Matching a required Debye temperature within a set of crystals of three elements

The search covers 15 crystals of three elements and stops at one whose Debye temperature is 289 K, within 20 K. Calculations use PET-OMat-S in UPET, one candidate per run. Values of the mean nearest-neighbour distance, known from earlier calculations, are available for every candidate:

\begin{tabular}{lrr}
\hline
candidate & structure & mean nearest-neighbour distance (Å) \\
\hline
CrMoO6 & P4/mmm & 1.880 \\
TaNb4N5 & Amm2 & 2.239 \\
Lu2Pd2Sn & P4/mbm & 2.852 \\
Cr3Mo3Pb2 & R32 & 2.606 \\
TaNb2C3 & P-3m1 & 2.234 \\
CoNi2Pt3 & P2/m & 2.636 \\
Ta4CN & P2\_1/m & 2.185 \\
CoPdGe2 & Pmn2\_1 & 2.418 \\
MgCuSb & half-Heusler & 2.699 \\
NbVTe5 & Amm2 & 2.683 \\
TiMoSi2 & Pmm2 & 2.616 \\
Si14GeSn & P-4m2 & 2.387 \\
MnFeB & P4/nbm & 2.130 \\
Co3Ni3Pd4 & Cm & 2.514 \\
Ta8Ni3Pt & I4/m & 2.559 \\
\hline
\end{tabular}

The choice of candidate follows a trend from earlier results for crystals of three elements: where the mean nearest-neighbour distance is larger, the Debye temperature is mostly lower.

The first candidate is CrMoO6, with a Debye temperature of 655 K.

With the value too high, CoPdGe2 follows, with a larger mean nearest-neighbour distance of 2.418 Å. It yields 332 K.

From the last two results, a linear estimate puts the target at about 2.490 Å in mean nearest-neighbour distance. Among those left, Co3Ni3Pd4 is nearest at 2.514 Å, and its result is 339 K.

The rule of thumb fails for Co3Ni3Pd4, whose result is further from the target. Other factors besides mean nearest-neighbour distance play a part, and the search continues. Since the value is above the target, a crystal with a larger mean nearest-neighbour distance is chosen next. This is Cr3Mo3Pb2, at 2.606 Å, and it gives 252 K.

Linear estimate from the last two results: a mean nearest-neighbour distance of about 2.567 Å. Nearest candidate left: Ta8Ni3Pt, with 2.559 Å, giving 297 K.

Ta8Ni3Pt meets the target of 289 K with 297 K, after five runs.